Crystals that contain calcium with a prescribed effective electron mass

Calculations with PBEsol in VASP 6.6.1, done one candidate at a time, are used to find which of 14 crystals that contain calcium has an effective electron mass of 0.32 mₑ within 0.04 mₑ. Structural relaxation preceded these calculations and was done with PBE. Below, the band gap of each candidate is given as found in earlier calculations.

```
candidate,structure,band gap (eV)
Ca2MgZn3O6,R3,1.622
Ca2TaBiO6,I4/m,2.456
Ca3Zr2O7,I4/mmm,3.007
CaIn2Se4,I-42m,0.948
Ba7CaSn8O24,Pm-3m,0.417
SrCaMo2O8,I-4,3.514
BaCaCl2F2,R-3m,3.156
CsCa2Nb3O10,P4/mmm,1.545
CaHfAl2O6,R32,3.726
Ca4ZnO5,I4/mmm,2.440
SrCaTi2O6,Pmm2,1.974
CaTiO3,cubic perovskite,1.813
CaMgPt3O8,R3m,1.318
Ca2ZrPbO6,P4/mmm,1.871
```

Earlier results for crystals that contain calcium show that those with a larger band gap mostly have a larger effective electron mass. This guides the choice among the candidates. Starting with Ca2TaBiO6 gives 0.65 mₑ. With the result too high, Ca2ZrPbO6 is chosen for its smaller band gap of 1.871 eV. It returns 0.31 mₑ. The search ends here, since this crystal meets the target of 0.32 mₑ.